At which biaxial strain in the (110) plane does the volume per atom of CdCu2GeSe4 (I-42m) reach 22.427 Å³, within 0.040 Å³? This is determined by calculations with PET-OMAD-S in UPET 0.3.1. No settings other than -1.5, -0.75, 0, +0.75 and +1.5 % were considered in the calculations.

A first run is made at +0.75 %. It gives 22.795 Å³. The next run used -0.75 %, which gave 22.412 Å³. This setting was chosen on the side indicated by physics, since stretching a crystal usually gives it more volume and the preceding value was too high. This value lies within the tolerance, so the search was concluded after two runs. An interpolation between the runs gives about -0.691 % for exactly 22.427 Å³.